# The formation energy across crystals that contain magnesium: looking for a given value

Among 12 crystals that contain magnesium, one with a formation energy of -2.1705 eV/atom is wanted. Results within 0.1000 eV/atom count as a match. The formation energy comes from PBEsol calculations in GPAW 26.7.0, done for one candidate after another. For each candidate, the mean nearest-neighbour distance is already known from earlier work. The table shows these values.

<table>
<tr><th>candidate</th><th>structure</th><th>mean nearest-neighbour distance (Å)</th></tr>
<tr><td>MgTiF6</td><td>R-3</td><td>1.8842</td></tr>
<tr><td>MgPbS2</td><td>P3m1</td><td>2.5379</td></tr>
<tr><td>MgSnO3</td><td>C2/m</td><td>2.0054</td></tr>
<tr><td>MgF2</td><td>rutile</td><td>1.9909</td></tr>
<tr><td>Mg3HgS4</td><td>P-4m2</td><td>2.4590</td></tr>
<tr><td>MgInGe</td><td>half-Heusler</td><td>2.8501</td></tr>
<tr><td>MgCdSeS</td><td>Pmm2</td><td>2.5032</td></tr>
<tr><td>Mg3SeS2</td><td>I-4m2</td><td>2.4724</td></tr>
<tr><td>MgZn2S3</td><td>P3m1</td><td>2.3365</td></tr>
<tr><td>MgCdS2</td><td>Cm</td><td>2.4622</td></tr>
<tr><td>MgCdGe</td><td>I-4m2</td><td>2.7894</td></tr>
<tr><td>MgZn2Hg</td><td>Heusler</td><td>2.8335</td></tr>
</table>

The choice of candidate follows earlier results. For crystals that contain magnesium, the mean nearest-neighbour distance and the formation energy mostly rise together. First, MgPbS2 is calculated. The result is -0.8256 eV/atom. The last result is above the target. So I looked for a smaller mean nearest-neighbour distance. MgZn2S3 has a mean nearest-neighbour distance of 2.3365 Å and gives -1.0120 eV/atom. This result is too high. So the next candidate should have a smaller mean nearest-neighbour distance. I chose MgF2, with a mean nearest-neighbour distance of 1.9909 Å. It gives -3.5249 eV/atom. The last result is below the target. So I looked for a larger mean nearest-neighbour distance. MgSnO3 has a mean nearest-neighbour distance of 2.0054 Å and gives -2.1022 eV/atom. This crystal meets the target. No further candidates need to be checked.